At which biaxial strain in the (0001) plane does the strain normal to the plane of HfSe2 (CdI2 type) come to -0.535 %, within 0.100 %? We find out with PBE+D3(BJ) in VASP. The runs exist for -3, -1.5, +1.5 and +3 %, and for no other settings.

The search starts at -1.5 %, with a result of 0.558 %. Physics points the way here: a crystal that is stretched in a plane usually gets thinner across it. With the value too high, we pick +1.5 %. The result is -0.597 %. The result is within the tolerance, so no further run is needed.